### The band gap of crystals that contain hydrogen: a screening for a specified value

Among 13 crystals that contain hydrogen, a crystal with a band gap of 4.8 eV, within 0.2 eV, is sought. Candidates are calculated one after another with LDA, using the unnamed plane-wave code. The following table lists the candidates with their previously known mean atomic mass.

<table>
<tr><th>candidate</th><th>structure</th><th>mean atomic mass (u)</th></tr>
<tr><td>HCl</td><td>Imm2</td><td>18.2</td></tr>
<tr><td>Ni2H</td><td>CdI2 type</td><td>39.5</td></tr>
<tr><td>Ca3SnH2</td><td>Cmcm</td><td>40.2</td></tr>
<tr><td>NbH2</td><td>fluorite</td><td>31.6</td></tr>
<tr><td>LiH</td><td>rock salt</td><td>4.0</td></tr>
<tr><td>MgH2</td><td>rutile</td><td>8.8</td></tr>
<tr><td>MgPH6NO5</td><td>Pmn2_1</td><td>11.1</td></tr>
<tr><td>RbCaH3</td><td>P4/mmm</td><td>25.7</td></tr>
<tr><td>LiAlH4</td><td>I4_1/a</td><td>6.3</td></tr>
<tr><td>TiH</td><td>rock salt</td><td>24.4</td></tr>
<tr><td>InH</td><td>CsCl type</td><td>57.9</td></tr>
<tr><td>LiH</td><td>CsCl type</td><td>4.0</td></tr>
<tr><td>CsH</td><td>R-3m</td><td>67.0</td></tr>
</table>

In earlier results for crystals that contain hydrogen, the mean atomic masses and band gaps mostly move in opposite directions: a higher mean atomic mass goes with a smaller band gap. The search draws on this. For MgPH6NO5, the first candidate, the result is 5.2 eV. To bring the result down, a candidate with a higher mean atomic mass is needed. The next calculation is for TiH, with a mean atomic mass of 24.4 u, and gives 0.0 eV. To bring the result up, a candidate with a lower mean atomic mass is needed. The next calculation is for HCl, with a mean atomic mass of 18.2 u, and gives 4.8 eV. With this result inside the tolerance, the search identifies this crystal as the one sought.